My aim was a crystal with a density of 8.8 g/cm³, within 0.1 g/cm³, chosen from 12 crystals that contain cobalt. I calculated each candidate's density in turn with PBE in VASP. Here is the mean atomic mass of each candidate, known in advance:

| candidate | structure | mean atomic mass (u) |
|---|---|---|
| Co3Au3O8 | R32 | 64.0 |
| CoCl2 | I-42d | 43.3 |
| Co4Pd | Cmcm | 68.4 |
| Fe2CoPd | P2/m | 69.3 |
| Co3Pd3Si2Ge | P-6 | 69.4 |
| Al3In3Co2Cu2 | Pm | 67.0 |
| Co3Ni5Si3Ge5 | Pm | 57.4 |
| MnFe2Co3 | Cmmm | 57.2 |
| CoNi6PdSi4Ge4 | Cm | 57.5 |
| CoRu5Mo2 | Amm2 | 94.5 |
| InCo4Ge | P-6m2 | 70.5 |
| AlFeCo2 | Heusler | 50.2 |

To pick the next candidate, I leaned on a pattern seen in earlier results for crystals that contain cobalt: where the mean atomic mass is higher, the density is mostly higher as well.

First up is Co3Ni5Si3Ge5, with a density of 7.3 g/cm³. The value is too low, so the next candidate has a higher mean atomic mass: Al3In3Co2Cu2, at 67.0 u, giving 6.7 g/cm³. That step with Al3In3Co2Cu2 took me further from the target, which shows that the mean atomic mass is not everything. The search goes on. Falling short of the target, I turned to a crystal with a higher mean atomic mass, InCo4Ge at 70.5 u. It gives 9.0 g/cm³. The linear estimate from the last two results is a mean atomic mass of about 70.2 u. Co3Pd3Si2Ge, with 69.4 u, is nearest among those left and gives 8.8 g/cm³. So this is the crystal the search was meant to find.